This search concerned the biaxial strain in the (001) plane needed for AgHgAsS3 (Cc) to reach a mean nearest-neighbour distance of 2.321 Å, within 0.001 Å. The mean nearest-neighbour distance was calculated with PET-MAD-S 1.6, using UPET 0.3.1. Runs were possible at -4.5, -3, -1.5 and 0 % and at no intermediate or further settings.

The first run, at 0 %, gave 2.347 Å. The value so far was too high. Since stretching a crystal usually moves its atoms apart, the next run used −3 %, which gave 2.329 Å. Drawing a straight line through the last two results placed the target near −4.3 %. The closest setting available was −4.5 %, and it gave 2.321 Å. This met the target within the tolerance, which concluded the search.